**Finding the biaxial strain in the (100) plane that gives Al2AsPO8 (P222) a chosen volume per atom**

For Al2AsPO8 (P222), we look for the biaxial strain in the (100) plane at which the volume per atom comes to 13.96 Å³, within 0.03 Å³. Each run is a calculation with PBE+D3(BJ) in VASP 6.6.1. Calculations are available only at the following settings: -2.4, -1.6, -0.8 and 0 %.

The search begins at 0 %, where the result is 14.63 Å³.

The value so far is too high. Since stretching a crystal usually gives it more volume, the next setting should lie on the side this indicates, so we try -1.6 %. It gives 14.18 Å³.

If we draw a straight line through the last two results, it meets the target near -2.38 %. We run at -2.4 %, the closest setting available, and obtain 13.96 Å³.

With this, the target of 13.96 Å³ is met within the tolerance, and the search is complete.

The table below lists all of these runs in the order in which they were made.

<table>
<tr><th>strain (%)</th><th>volume per atom (Å³)</th></tr>
<tr><td>0</td><td>14.63</td></tr>
<tr><td>-1.6</td><td>14.18</td></tr>
<tr><td>-2.4</td><td>13.96</td></tr>
</table>